## Density of ZrNb2V3N6 (P3m1) as a function of strain along [0001] under uniaxial stress

At which strain along [0001] under uniaxial stress does the density of ZrNb2V3N6 (P3m1) reach 7.07 g/cm³, within 0.01 g/cm³? PBE calculations in CP2K are used to find out. Only -1, 0, +1 and +2 % can be used as settings for the runs.

Starting from 0 % gives 7.11 g/cm³.

The value so far is too high. Since stretching a crystal usually lowers its density, the next run uses +2 %, which gives 7.02 g/cm³.

A linear estimate from the last two points gives about +0.9 %. The closest setting available, +1 %, gives 7.07 g/cm³.

That matches the target of 7.07 g/cm³ within the tolerance, and the search stops here.